At which biaxial strain in the (0001) plane does the volume per atom of HoB2 (P6/mmm) come to 11.65 Å³, within 0.04 Å³? We answer this with PBE calculations in the unnamed plane-wave code. Runs are available at -2, -1, 0, +1 and +2 % and at no other setting.

At +1 %, the first calculation yields 12.04 Å³. With the value too high, the study turns to the side that the physics favours, because stretching a crystal usually gives it more volume. It runs -1 % and obtains 11.66 Å³. This is within the tolerance, so the search ends.